Finding a crystal with a given elastic constant C11 among crystals of space group P-4m2

Among 10 crystals of space group P-4m2, which one has an elastic constant C11 of 115.9 GPa, within 20.0 GPa? Calculations with LDA in SIESTA check one candidate at a time.

Earlier calculations provide the volume per atom. The table shows it for each candidate.

```
candidate,volume per atom (Å³)
AlInAs2,25.08
GePbC2,14.74
MoSiC2,11.55
B2PN,8.49
AlBAs2,17.89
AlBN2,7.88
In2BiSb,35.58
Ni2NCl,11.93
AlBP2,15.60
MgHgSe2,26.89
```

The rule for crystals of space group P-4m2 is simple. A larger volume per atom mostly comes with a lower elastic constant C11. So volume per atom guides the search.

The calculation for AlBN2 comes first. It gives an elastic constant C11 of 602.5 GPa.

The result is above the target. We pick a crystal with a larger volume per atom. This is In2BiSb, at 35.58 Å³. It gives 69.9 GPa.

The value is too low. A smaller volume per atom should help, so we try MgHgSe2 (26.89 Å³). It gives 81.6 GPa.

Below the target. The next candidate, AlBAs2, has a smaller volume per atom of 17.89 Å³. It gives 191.6 GPa.

A straight line through the last two results puts the target at a volume per atom of about 24.08 Å³. Of those left, AlInAs2 comes nearest, with 25.08 Å³. It gives 120.1 GPa.

So this is the crystal we wanted. It meets 115.9 GPa.